## Finding the share of Se replaced by P that gives LuTlSe2 (R-3m) its wanted maximum gap near the Fermi level

This search targets a maximum gap near the Fermi level of 1.04 eV, within 0.04 eV, for LuTlSe2 (R-3m). The variable is the share of Se replaced by P, and r2SCAN calculations in VASP 6.6.1 supply each value. We restrict the runs to 0, 7.14, 12.5 and 25 %, and no intermediate settings are computed.

Starting at 25 %, we find 0.51 eV. The initial run, at the extreme setting, undershoots. Since nothing lies further out, the search continues inward with 12.5 %, which returns 1.05 eV. With this result inside the tolerance, the search concludes. Interpolation between the runs puts exactly 1.04 eV at about 12.73 %.